Matching a wanted density within crystals that contain lithium

Which of 10 crystals that contain lithium has a density of 7.20 g/cm³, within 0.20 g/cm³? We calculate the density one candidate at a time with RPBE in VASP.

The following table gives the known mean atomic mass for all candidates.

```
candidate  structure  mean atomic mass (u)
LiMg       CsCl type                 15.62
Li3Ge          Fm-3m                 23.36
LiNbO3           R3c                 29.57
Li3Al2          R-3m                 14.96
Li4MgBi3      I4/mmm                 84.88
LiAl           Fd-3m                 16.96
LiBi          P4/mmm                107.96
Li4Mg3Bi       Im-3m                 38.71
Li2MgBi       P4/mmm                 61.79
LiGa2       fluorite                 48.80
```

In earlier results for crystals that contain lithium, the mean atomic mass and the density mostly rose together, with a higher mean atomic mass matching a higher density. This informs which candidate comes next.

The calculation for LiGa2, the first candidate, yields a density of 4.32 g/cm³. This is too low, so the next candidate has a higher mean atomic mass: Li4MgBi3, with 84.88 u. It gives 5.86 g/cm³. The result falls short of the target. We move to a higher mean atomic mass and take LiBi (107.96 u), which yields 7.20 g/cm³. The result is close enough to 7.20 g/cm³, and this crystal completes the search.